**Tuning the volume per atom of Mg5Zn2O7 (C2/m) by varying the strain along [010] under uniaxial stress**

For Mg5Zn2O7 (C2/m), the strain along [010] under uniaxial stress was varied to bring the volume per atom to 9.61 Å³, within 0.01 Å³. Each run was a rigid-ion Morse calculation in LAMMPS. For this question, the available settings were 0, +1.5, +3 and +4.5 %, and each run used one of these values.

A first run was made at 0 %. It gave 9.39 Å³.
At this point the value was too low. From physics, stretching a crystal usually gives it more volume. Following this, +3 % was run next and gave 9.53 Å³.
The last two runs, joined by a straight line, pointed to about +4.7 %. Since the nearest available setting was +4.5 %, the run was made there. It gave 9.61 Å³.
This met the target of 9.61 Å³ within the tolerance, so the search was complete.